Setting the biaxial strain in the (001) plane for a target band gap in Ga4Sb2AsP (Cm)

Calculations with SCAN in GPAW are used to find the biaxial strain in the (001) plane at which the band gap of Ga4Sb2AsP (Cm) comes to 0.31 eV, within 0.01 eV. The atomic positions and cell shapes were taken from PBEsol relaxations done beforehand. The available runs cover -1.6, -0.8, 0, +0.8 and +1.6 % and nothing in between.

A first run at +0.8 % returns 0.36 eV. That is too high, and a single run does not show which way to go, so a second run follows at -0.8 %. It gives 0.43 eV. Treating the change between the last two runs as linear, we expect the target near +1.94 %. The run at +1.6 %, the nearest available, gives 0.31 eV. This result falls inside the tolerance, and the search stops here.